Aim of this series: the biaxial strain in the (010) plane giving GaIn3Te2Se2 (F222) an in-plane stress of -0.4 GPa within 0.1 GPa, found from runs with MACE-MPA-0 in MACE. The runs were limited to -1.5, -0.75, +0.75 and +1.5 %. No other settings were possible.

The series began at -1.5 %, with a result of -0.9 GPa. Since the value was too low and more stretching needs more tensile stress, the setting was moved to +0.75 %. That run gave 0.4 GPa. From a straight line through the last two points, the target lay at about -0.63 %. At -0.75 %, the nearest available setting, the result was -0.4 GPa. The result lay within the tolerance, so the search stopped there.